### Finding a crystal with a chosen band gap among crystals that contain gallium

Our task is to find, among 11 crystals that contain gallium, a crystal with a band gap of 0.939 eV, within 0.070 eV. Each candidate gets its own PW91 calculation in VASP 6.6.1. The geometry comes from another method: we relax each crystal structure with PBE before computing anything else.

The mean atomic mass is known for each crystal, and we list it below:

| candidate | structure | mean atomic mass (u) |
|---|---|---|
| GaInSbAs | P222_1 | 95.31 |
| Al3GaO6 | R3 | 24.67 |
| GaAlAs2 | Pmn2_1 | 61.64 |
| Ga2Se3 | Cc | 75.27 |
| Sc2Ta2GaAs | F222 | 99.41 |
| V6GaSi | Pm-3 | 50.43 |
| GaAlSb2 | Cm | 85.06 |
| Al2Ga2Sb3As | Cm | 79.20 |
| GaInSbAs | R3m | 95.31 |
| Al2GaInN4 | P-4m2 | 36.82 |
| GaAgSe2 | I-42d | 83.88 |

For crystals that contain gallium, earlier results tell us something useful: when the mean atomic mass is higher, the band gap is mostly smaller. So we let the mean atomic mass steer the search. We begin with GaAlSb2 and get 0.480 eV. The result is below the target, so we go for a lower mean atomic mass. With Ga2Se3, at 75.27 u, we get 0.983 eV. That matches what we want, so this crystal is our answer.